For VSnS4 (Cmmm), the pressure is changed until the volume per atom is 19.86 Å³, within 0.02 Å³. All runs are done with PBEsol in GPAW. Only the values 0, 0.5, 1, 1.5 and 2 GPa can be sampled in the calculations.

A first run at 0 GPa yields 20.20 Å³. The last value was too high. It is known that pressure lowers the volume per atom. This points to 0.5 GPa as the next setting. The run gave 20.09 Å³. A straight line through the last two runs reaches the target at about 1.55 GPa. The nearest available setting is 1.5 GPa, which gives 19.87 Å³. This value is close enough to the target. The search is complete after three runs.